### Matching a set mean nearest-neighbour distance within crystals that contain aluminium

One candidate at a time, calculations with PBE in CP2K determine the mean nearest-neighbour distance until one of 13 crystals that contain aluminium gives 1.97 Å within 0.03 Å. Each candidate comes with a known mean atomic mass, given below.

| candidate | structure | mean atomic mass (u) |
|---|---|---|
| AlGa3P2N2 | P3m1 | 40.76 |
| YAlO3 | I4/mcm | 32.78 |
| AlW3 | Fm-3m | 144.63 |
| ScTaAl2 | Pmn2_1 | 69.97 |
| AlInAsP | P3m1 | 61.92 |
| Al5Ni | R-3c | 32.27 |
| TiNbAlC | P-3m1 | 44.94 |
| Ta4Al11Rh | C222 | 70.22 |
| MgZnAl4Te8 | F-43m | 87.03 |
| GaAlN2 | P-4m2 | 31.18 |
| CdAl2O4 | spinel | 32.91 |
| LaAlO3 | Imma | 42.78 |
| Hf4Al6AgAu | C2/m | 98.39 |

In earlier results for crystals that contain aluminium, the mean nearest-neighbour distance is mostly larger when the mean atomic mass is higher. The candidates are chosen with this in mind. Starting with TiNbAlC, the search obtains 2.33 Å. The value is too high, so GaAlN2, with a lower mean atomic mass of 31.18 u, comes next and gives 1.92 Å. A straight line through the last two results puts the target at a mean atomic mass of about 32.86 u. Among the remaining candidates, CdAl2O4 comes nearest (32.91 u) and gives 1.99 Å. This matches the target of 1.97 Å, and the search ends after three runs.